This entry looks for the biaxial strain in the (0001) plane at which SiO2 (P3_121) has a band gap of 6.260 eV, within 0.010 eV. The runs use LAK in VASP 6.6.1. All calculations start from structures that had been relaxed with PBE. No setting other than -1.5, -0.75, 0, +0.75 and +1.5 % is open for a run.

Starting at -0.75 % gives a value of 6.221 eV.

This falls short of the target. To learn which way the value moves, the next run is at -1.5 %. The result is 6.286 eV.

-1.5 % and -0.75 % are neighbouring settings. The target of 6.260 eV lies between their results. Neither result is within the tolerance. The closer one is -1.5 %, with 6.286 eV. A straight line between the two results reaches 6.260 eV at about -1.20 %.